Among 16 crystals of two elements, I look for one whose Young's modulus is 329.49 GPa within 10.00 GPa. Each candidate gets its own PET-MAD-S 1.6 calculation in UPET 0.3.1. The table gives the volume per atom of each candidate, taken from earlier calculations.

| candidate | structure | volume per atom (Å³) |
|---|---|---|
| LiF | rock salt | 8.0 |
| V4Au5 | I4/mmm | 15.8 |
| Al3Ir | Cu3Au type | 14.2 |
| Ti2Ta | P3m1 | 17.4 |
| Ta8C5 | R-3m | 13.1 |
| In5Ag2 | C2/m | 22.5 |
| Sn4Pb | I-4m2 | 36.8 |
| LaHg | CsCl type | 29.7 |
| NbP | I4_1md | 16.0 |
| NbMo | Imma | 16.9 |
| AuPt3 | Cu3Au type | 15.8 |
| W6Mo | C2/m | 15.9 |
| SO3 | R-3c | 7.6 |
| Ga2Mo | P6_3/mmc | 16.5 |
| IrSi | P2_13 | 13.3 |
| WC | rock salt | 10.3 |

In earlier results for crystals of two elements, the Young's modulus mostly went down when the volume per atom went up. This guides the search.

My first run is for AuPt3, and the result is 118.61 GPa. Below the target. A crystal with a smaller volume per atom comes next, SO3 with 7.6 Å³, giving 498.03 GPa. A straight line through the last two results puts the target at a volume per atom of about 11.2 Å³. Of the candidates left, WC comes nearest, with 10.3 Å³, and it gives 334.14 GPa. This is the crystal I was looking for, so the search ends here.